# Searching among crystals that contain phosphorus for a crystal with a given minimum direct gap

The task is to pick from 9 crystals that contain phosphorus one whose minimum direct gap is 0.893 eV, to within 0.020 eV. I run PBE+D4 calculations in CP2K 2026.2 for one candidate after another.

The table below shows the volume per atom for every candidate, taken from earlier calculations.

\begin{tabular}{lrr}
\hline
candidate & structure & volume per atom (Å³) \\
\hline
GaBPN & P3m1 & 11.8 \\
Ga4As3P & P3m1 & 22.2 \\
Ga2AsP & R3m & 21.5 \\
SrZnPF & P4/nmm & 18.2 \\
Al2SbP & P3m1 & 24.4 \\
Al2PN & Pmc2\_1 & 14.6 \\
BP & wurtzite & 11.4 \\
Al4SbAsP2 & R3m & 22.9 \\
Al5In2Sb5P2 & Cm & 27.8 \\
\hline
\end{tabular}

Earlier results for crystals that contain phosphorus show that those with a larger volume per atom mostly have a smaller minimum direct gap. I use this to choose the next candidate.

The first candidate is BP. Its minimum direct gap is 2.792 eV. To bring the value down I need a larger volume per atom, so I calculate Al2SbP (24.4 Å³) and find 0.262 eV. Linear estimate: a volume per atom of about 21.2 Å³. Among the remaining crystals Ga2AsP is closest, with 21.5 Å³, and I find 0.900 eV. That matches the target of 0.893 eV within the tolerance, so I stop here.